Calculations with SevenNet-l3i5, performed in SevenNet 0.13.0, are used to determine the strain along [110] under uniaxial stress at which the volume per atom of KBH4 (F-43m) equals 12.52 Å³ to within 0.01 Å³. Calculations are available only at the following settings: -2, -1, 0, +1 and +2 %.

The initial setting is -2 %. This gives 12.45 Å³. The result up to this point is too low. Given that stretching a crystal usually gives it more volume, the setting 0 % is examined next. It gives 12.58 Å³.

A straight line through the last two results reaches the target at about -0.9 %. The nearest available setting, -1 %, gives 12.52 Å³. This value satisfies the tolerance, and the search therefore ends.